A search of crystals that contain beryllium for a given density

Given 16 crystals that contain beryllium, we look for one whose density equals 2.9 g/cm³ within 0.1 g/cm³, calculating candidates one by one with PET-OMat-S+D3(BJ) in UPET.

The mean atomic mass is already known for each candidate:

```
candidate     structure  mean atomic mass (u)
Be2Br3Cl             Cm                  48.9
BeMoO4            F-43m                  28.2
BeS         zinc blende                  20.5
Be2CdHgS4          P3m1                  57.4
BeCd2Te2Se         P3m1                  94.7
BeBrCl             Pban                  41.5
Zn2BeTeSe2         P3m1                  70.9
MgBe2P2           P-3m1                  20.9
Zn2BeSeS2          P3m1                  47.1
Zn2BeSe2S          Imm2                  55.0
Be3CdS4            P3m1                  33.5
Zn2BeHgTe4        I-42m                 106.3
BeCd3Se4          P-43m                  82.8
ZnBe3Te2S2          R3m                  51.5
BeBrCl             Ima2                  41.5
CaBe2As2          P-3m1                  41.6
```

Among crystals that contain beryllium, a higher mean atomic mass mostly goes with a higher density, according to earlier results. The search uses this rule.

A first calculation, for BeS, yields a density of 2.4 g/cm³.

The result is below target, so a higher mean atomic mass is called for. BeMoO4 has 28.2 u and comes out at 2.4 g/cm³.

The result falls short of the target. We therefore choose BeBrCl (Pban), whose mean atomic mass is higher (41.5 u), and obtain 2.8 g/cm³.

The condition is satisfied, and the search is complete after three runs.